**Crystals of space group R-3m that contain sulfur with a desired band gap**

Among 9 crystals of space group R-3m that contain sulfur, we seek one with a band gap of 0.54 eV ± 0.02 eV, computing candidates in turn with r2SCAN using the unnamed code. Structures were relaxed beforehand with PBEsol.

The table gives the known mean atomic mass of every candidate.

| candidate | mean atomic mass (u) |
|---|---|
| NaTiS2 | 33.74 |
| Pb2SeS | 131.36 |
| Cd2SeS | 83.96 |
| Ag4S3 | 75.38 |
| ZnPb6S7 | 109.50 |
| Cd4SeS3 | 78.10 |
| Zn2SeS | 60.45 |
| In2Co3S2 | 67.22 |
| Pb4SeS3 | 125.49 |

Earlier results show that crystals of space group R-3m that contain sulfur with a higher mean atomic mass mostly have a larger band gap. The selection follows this trend.

Ag4S3 is tried first, with a band gap of 0.00 eV. Too low. A higher mean atomic mass is needed, so Pb2SeS (mean atomic mass 131.36 u) is calculated, giving 0.53 eV. This crystal fulfils the requirement, and the search is complete after two runs.